For 11 crystals with the half-Heusler structure, the density of states near the Fermi level is computed candidate by candidate with LDA in ABINIT 10.8.3 until one reaches 0.49 states/eV per atom within 0.02 states/eV per atom. From earlier calculations, the candidates have the following volumes per atom:

```
candidate  volume per atom (Å³)
CaAuSb                     24.2
InNiBi                     20.6
VWSi                       16.2
MgAgSb                     21.9
InIrBi                     22.3
ZnAgSb                     20.6
CdAgSb                     22.7
CaAuBi                     25.8
InIrAs                     19.0
CaAuAs                     21.9
MgAgAs                     19.2
```

Among crystals with the half-Heusler structure, previous calculations indicate that those with a larger volume per atom mostly have a lower density of states near the Fermi level, which is used to select the next candidate.

Starting with CaAuAs, the density of states near the Fermi level is 0.05 states/eV per atom. The value falls short of the target. VWSi, whose volume per atom is smaller at 16.2 Å³, is calculated next. It gives 0.90 states/eV per atom. From a linear fit to the last two results, the target corresponds to a volume per atom near 18.9 Å³. InIrAs, at 19.0 Å³, is calculated next: 0.48 states/eV per atom. This is the crystal that was sought, and the search ends.